# Setting the minimum direct gap of ZrTi2GeO8 (P2) by variation of strain along [010] under uniaxial stress

Using PBE in VASP, runs on ZrTi2GeO8 (P2) are made at several values of strain along [010] under uniaxial stress until the minimum direct gap comes to 2.70 eV, within 0.01 eV. It should be recorded that runs were possible at -1.5, 0, +1.5 and +3 % and at no other settings.

The initial run at +3 % returned 2.58 eV. Since the first run already sat at the end of the range and fell short of the target, the only settings left to test are on the opposite side. Setting 0 % was taken next and gave 2.67 eV. According to a linear estimate based on the last two runs, the target lies at about −1.0 %. The nearest possible setting is −1.5 %, and it gave 2.71 eV. The target is thus met within the tolerance, and the search concludes.